# Matching a wanted longitudinal speed of sound across crystals that contain gallium

The task is to find, among 15 crystals that contain gallium, a crystal whose longitudinal speed of sound is 6.7 km/s within 0.1 km/s. Each candidate is calculated in turn with MACE-MPA-0, using MACE. Table: volume per atom for each candidate, taken from earlier calculations.

```
candidate     structure  volume per atom (Å³)
AlGaMo6            Pm-3                15.366
Y4GaN5             R-3m                13.741
GaAuBi2          P4/mmm                25.158
Al5GaAs5P            Cm                22.933
NbGaO4            I-4m2                12.707
GaN         zinc blende                11.680
AlGa3In4N8         P3m1                13.760
Al5Ga3Au4         P-42m                18.946
LiGaC          P6_3/mmc                12.883
Sc6Ga2O           Fm-3m                18.758
GaAs          rock salt                18.955
LuGa3        Cu3Au type                18.639
AlGaBN3          C222_1                 9.112
GaIn2N3              Cm                14.548
Ga3BAs3N             Cm                18.539
```

For crystals that contain gallium, earlier results link volume per atom and longitudinal speed of sound: where the volume per atom is larger, the longitudinal speed of sound is mostly lower. This trend guides the choice.

1. First comes GaAuBi2, whose longitudinal speed of sound is 2.4 km/s.
2. The value falls short of the target. A crystal with a smaller volume per atom is next, Y4GaN5 with 13.741 Å³, and it gives 6.4 km/s.
3. A straight line through the last two points reaches the target at a volume per atom near 12.885 Å³. Closest among the rest is LiGaC, with 12.883 Å³, giving 5.2 km/s.
4. Against the rule of thumb, LiGaC moved the value away from the target. The volume per atom alone does not decide the outcome. Since the value lies below the target, AlGaBN3 is chosen next for its smaller volume per atom of 9.112 Å³. It yields 9.1 km/s.
5. The linear estimate from the last two results places the target near a volume per atom of 11.433 Å³. The closest candidate left is GaN (11.680 Å³), which yields 6.9 km/s.
6. Joining the last two results by a straight line gives a volume per atom of about 11.913 Å³. Among those left, NbGaO4, at 12.707 Å³, is nearest. Its result is 6.8 km/s.

This is the crystal sought. It was found after six runs.